## Which of the crystals that contain boron has the wanted density?

Out of 14 crystals that contain boron, we wanted the one whose density is 16.62 g/cm³, give or take 0.30 g/cm³. Each candidate was calculated in turn with PBE, using VASP.

The mean atomic mass of every candidate was known beforehand. Here it is:

| candidate | structure | mean atomic mass (u) |
|---|---|---|
| B3As | ReO3 type | 26.84 |
| BP | NiAs type | 20.89 |
| HfB | zinc blende | 94.65 |
| HfB2 | R-3m | 66.70 |
| BaB | rock salt | 74.07 |
| Ca2BO6 | Fm-3m | 20.77 |
| GaB3As4 | P-43m | 50.23 |
| BBiO | Pmmn | 78.60 |
| PtReB | P4/mmm | 130.70 |
| HfB | WC type | 94.65 |
| RuB2N3 | P3m1 | 27.45 |
| BP2 | P3m1 | 24.25 |
| B3As4 | P-43m | 47.45 |
| BSe | zinc blende | 44.89 |

The choice is guided by earlier results for crystals that contain boron: in those, a higher mean atomic mass mostly came with a higher density.

1. For the first run I took GaB3As4, and the result is 5.15 g/cm³.
2. The result is below the target. I therefore moved to a crystal with a higher mean atomic mass, namely PtReB (130.70 u), which gives 16.55 g/cm³.

This is close enough to the target of 16.62 g/cm³, so the search ends here, after two runs.